Among 12 crystals that contain aluminium, one with a shear modulus of 31 GPa within 2 GPa is sought. SevenNet-0 calculations in SevenNet 0.13.0 treat one candidate at a time. The table lists the formation energy of every candidate, taken from earlier calculations.

```
candidate   structure  formation energy (eV/atom)
Ti2AlGaO6          R3                     -2.5956
AlCuTe2          P3m1                     -0.3260
Li3AlGa2S6       C2/m                     -0.9929
Zn2AlIn3O8       R-3m                     -1.7750
AlP          wurtzite                     -0.6503
AlGa3In4N8         Pm                     -0.2777
ScAlGa2O6         R-3                     -2.5390
ScAlAg2O4       P-3m1                     -2.0979
AlGaIn2Sb4         Cm                     -0.1319
Al2CuPSe2       I-4m2                     -0.6376
AlCuSe2        Pmn2_1                     -0.5784
Al2In3As5          Cm                     -0.3330
```

In earlier results for crystals that contain aluminium, those whose formation energy is higher mostly have a lower shear modulus. The selection follows this rule, restricted to crystals that contain aluminium.

Starting with Al2CuPSe2, the calculated shear modulus is 24 GPa. This is too low, so a crystal with a lower formation energy is next: Li3AlGa2S6, with -0.9929 eV/atom. It gives 29 GPa. The search stops here, since this crystal meets the target. Total: two runs.